We look for the biaxial strain in the (0001) plane at which Zn2GeSnO6 (R3) has a band gap of 1.679 eV. A difference of 0.020 eV is allowed. The runs use PBE in Quantum ESPRESSO. Only a fixed set of settings can be used. These are -2, -1, 0, +1 and +2 %.

We begin with +1 % and obtain 1.548 eV. This is too low. One run does not show which way to go, so we try +2 %. It gives 1.409 eV.

A straight line through the last two runs reaches the target at about +0.1 %. The nearest available setting is 0 %. It gives 1.669 eV. This meets the target. At 0 %, the value is 1.669 eV. The search took three runs.